Search among point defects in crystals that contain cadmium for a wanted change in volume per atom

Which of 13 point defects in crystals that contain cadmium has a change in volume per atom of 3.666 %, within 0.100 %? To answer this, the change in volume per atom was calculated for one candidate at a time with PBEsol in the unnamed plane-wave code.

From earlier calculations, the distance to the site's neighbours is already known for every candidate. These values are collected below.

| candidate | crystal structure | defect | mean distance to neighbours (Å) |
|---|---|---|---|
| ZnCdSn2O6 | R3 | Ta-doped, cell of 40 atoms | 2.009 |
| CdP2 | Pna2_1 | 25% Au | 2.425 |
| Mg2Zn3CdO6 | Cm | Li-doped, cell of 36 atoms | 1.973 |
| CdSe | rock salt | Te-doped, cell of 54 atoms | 2.922 |
| Cd8Se3S5 | P3m1 | Cl-doped, cell of 48 atoms | 2.771 |
| GaCdSbSe | R3m | S-doped, cell of 52 atoms | 2.532 |
| CdGeP2 | I-42d | Pb-doped, cell of 40 atoms | 2.777 |
| BeCdGe2As4 | I-4 | Al-doped, cell of 40 atoms | 2.467 |
| CdCuAgSiTe4 | I-4 | 20% Pb | 3.064 |
| Zn5CdTe3Se3 | P3m1 | Bi-doped, cell of 36 atoms | 2.639 |
| Mg2ZnCdSe4 | I-42m | As-doped, cell of 32 atoms | 2.554 |
| CdAg2GeTe4 | I-42m | Sb-doped, cell of 32 atoms | 2.848 |
| CdSnO3 | R-3 | S-doped, cell of 40 atoms | 2.431 |

The choice of candidates was guided by earlier results for point defects in crystals that contain cadmium, in which those with a larger distance to the site's neighbours mostly show a larger change in volume per atom. For Al-doped BeCdGe2As4, the first candidate, the result is -0.112 %. Since the value is below the target, the next choice is CdCuAgSiTe4 with 20% Pb, whose distance to the site's neighbours is larger at 3.064 Å. The result is 3.726 %. Because this result lies within the tolerance, this crystal is the one sought, identified after two runs.